**Looking through crystals that contain barium for a given effective electron mass**

I used PBEsol in CP2K to find which of 8 crystals that contain barium reaches an effective electron mass of 0.36 mₑ. The tolerance was 0.02 mₑ, and each run covered one candidate. The structures were not relaxed with the method used here. That step was done with r2SCAN. From earlier calculations we have the band gap for each candidate:

| candidate | structure | band gap (eV) |
|---|---|---|
| Ba3HfTi2O9 | P4/mmm | 1.70 |
| BaSrZrTiO6 | Pmmm | 2.20 |
| Ba2Sn3PbO9 | P4/mmm | 0.77 |
| Ba2ZrHfO6 | P4/mmm | 3.23 |
| BaHf2PbO6 | Pmm2 | 3.59 |
| BaSrHfTiO6 | Pmmm | 2.29 |
| BaZrAl2O6 | R32 | 3.07 |
| Ba3HfTiO7 | I4mm | 1.89 |

Earlier results tell us something about crystals that contain barium. When the band gap is larger, the effective electron mass is mostly larger too. I relied on that. BaZrAl2O6 came first. Its effective electron mass is 1.11 mₑ. The value is too high. Next came Ba2Sn3PbO9, with a smaller band gap of 0.77 eV. That gives 0.19 mₑ. This falls short. Ba3HfTiO7 has a larger band gap, 1.89 eV, so I tried it next. It gives 0.68 mₑ. The result is above the target. I moved to a crystal with a smaller band gap, Ba3HfTi2O9 with 1.70 eV. It comes out at 0.61 mₑ. The short answer is that the search found nothing. In total it took four runs. Based on what we computed and on the search rule, the band gap we need lies between 0.77 eV and 1.70 eV. I went through the candidates we had not tried yet. None of them has a band gap in that range. The best we got was 0.19 mₑ, for Ba2Sn3PbO9.